Searching among crystals that contain tellurium for a chosen maximum zone-centre phonon frequency without LO shift

To find which of 10 crystals that contain tellurium reaches a maximum zone-centre phonon frequency without LO shift of 264.78 cm⁻¹ within 20.00 cm⁻¹, candidates are calculated in turn with MACE-MPA-0 in MACE. The mean atomic mass of each candidate is known beforehand and appears in the table below.

```
candidate   structure  mean atomic mass (u)
AlAgPbTe4         I-4                   122
NaLiMn2Te4         Pm                    81
BaTiTeO2         I4mm                    69
CdPb2Te3        P-3m1                   152
GeTe4C             Cc                    99
Sn4Te2SeS        C2/m                   105
AlBiTeO2         I4mm                    79
LiYTeSe          P3m1                    76
Zn4PbTe4Se        R3m                   106
Ni2CuTeO6          R3                    40
```

Earlier results for crystals that contain tellurium show that those with a higher mean atomic mass mostly have a lower maximum zone-centre phonon frequency without LO shift. This trend guides the choice of the next candidate.

We begin with BaTiTeO2, for which the calculation gives 436.78 cm⁻¹.

The result lies above the target, so the next choice is GeTe4C, with a higher mean atomic mass of 99 u. This gives 385.54 cm⁻¹.

As the result exceeds the target, we turn to a crystal with a higher mean atomic mass, namely AlAgPbTe4 (122 u), which yields 277.35 cm⁻¹.

This crystal is therefore the one that was looked for, and the search ends here.